This section determines the strain along [001] under uniaxial stress at which ZrVSe2S2 (Pm) has a density of 5.01 g/cm³, to within 0.01 g/cm³, using PBE+D3(BJ) calculations in GPAW. Only a fixed set of settings could be run, namely -1, 0, +1 and +2 %.

The starting point was −1 %, where the value came out as 5.04 g/cm³. The last result was too high, and because stretching a crystal usually lowers its density, the following run used +1 %. It returned 4.98 g/cm³. The last two runs, joined by a straight line, point to about 0.0 %. I therefore calculated at 0 % and obtained 5.01 g/cm³. I reached the target after three runs: 0 % gives 5.01 g/cm³.